The task is to find the biaxial strain in the (010) plane at which NiPtSiGe (P4mm) has a mean nearest-neighbour distance of 2.4815 Å, to within 0.0010 Å. Calculations with PET-OMat-S, performed in UPET, provide the answer. Each run must use one of the following settings: 0, +1.5, +3 and +4.5 %.

The run at 0 % serves as a starting point and gives 2.4629 Å.

The value obtained so far is too low. Since stretching a crystal usually moves its atoms apart, the next run uses +1.5 %, which gives 2.4729 Å.

The last two runs suggest, by a linear estimate, a setting of about +2.8 %. The closest one available is +3 %, and it yields 2.4769 Å.

A straight line through the last two runs reaches the target at about +4.7 %. The nearest available setting is +4.5 %, which gives 2.4820 Å.

With this value the target of 2.4815 Å is met within the tolerance, and the search is finished.